### Choosing the biaxial strain in the (001) plane for a set strain normal to the plane in HfSiO4 (I-4m2)

This search looks for the biaxial strain in the (001) plane that gives HfSiO4 (I-4m2) a strain normal to the plane of 1.093 % ± 0.100 %. The runs are made with LDA in VASP. Runs are possible only at -1.5, -0.75, +0.75 and +1.5 %.

The search starts at +0.75 %. The result is -0.710 %.

So far the value is too low. It is known that a crystal that is stretched in a plane usually gets thinner across it. This points to -0.75 % as the next setting. The result is 0.729 %.

The step helped but did not reach the target. A further step to -1.5 % gives 1.478 %.

The results for -1.5 % and -0.75 % lie on either side of 1.093 %. These are neighbouring settings. Neither falls within the tolerance. The closer result comes from -0.75 %: 0.729 %. A straight line between them would reach 1.093 % near -1.11 %.

Below is every run from this search, earliest first.

| strain (%) | normal strain (%) |
|---|---|
| 0.75 | -0.710 |
| -0.75 | 0.729 |
| -1.5 | 1.478 |